Runs with PBE in the unnamed code search for the pressure that brings the density of SiC (zinc blende) to 3.23 g/cm³, within 0.01 g/cm³. Runs are possible only at -2, -1, 0, 0.9, 2.1, 4.5, 9, 15 and 30 GPa.

Starting at 0 GPa yields 3.17 g/cm³.

So far the result is too low, and pressure raises the density. That points to 0.9 GPa, which gives 3.18 g/cm³.

Drawing a straight line through the last two results puts the target at about 5.40 GPa. The run at 4.5 GPa, the nearest setting, gives 3.23 g/cm³.

Close enough to 3.23 g/cm³. The search stops after three runs.